**Selecting a crystal by its maximum zone-centre phonon frequency without LO shift from among crystals with the Heusler structure**

We search 11 crystals with the Heusler structure for one whose maximum zone-centre phonon frequency without LO shift equals 102 cm⁻¹ within 6 cm⁻¹. Each candidate requires a calculation with MACE-MPA-0, carried out in MACE. For each candidate, the volume per atom has already been calculated. These values are collected in the following table.

```
candidate,volume per atom (Å³)
MnAlCo2,11.705
CsNa2P,27.034
Ba2AuAs,32.984
AlCu2Ag,14.123
Sr2AuAs,28.308
Ca2AuAs,24.061
Ac2ZnSn,32.566
Ta2CoMo,15.540
Mg2AuAs,19.012
Ni2AuSn,14.776
TiZn2Ni,13.508
```

The choice is guided by earlier results for crystals with the Heusler structure, which show that those with a larger volume per atom mostly have a lower maximum zone-centre phonon frequency without LO shift.

We begin with MnAlCo2, which gives 325 cm⁻¹.

Too high. We move to a larger volume per atom and take Ba2AuAs, whose volume per atom is 32.984 Å³. The result is 98 cm⁻¹.

Since this is within the tolerance, this crystal is the one that was looked for.